Target density of Ga2S3 (Cc): search over pressure

The density of Ga2S3 (Cc) is to reach 3.71 g/cm³, within 0.04 g/cm³, by choice of the pressure. Runs use PBEsol in GPAW 26.7.0. The available settings are limited to 0, 2, 4 and 8 GPa.

First run at 0 GPa: 3.63 g/cm³.

So far the result is too low, and because pressure raises the density, the search moves to 2 GPa: 3.81 g/cm³. Between the neighbouring settings 0 GPa and 2 GPa the result passes 3.71 g/cm³ without either coming within the tolerance. The nearest result is 3.63 g/cm³, for 0 GPa. A straight line between the two gives the target at about 0.9 GPa.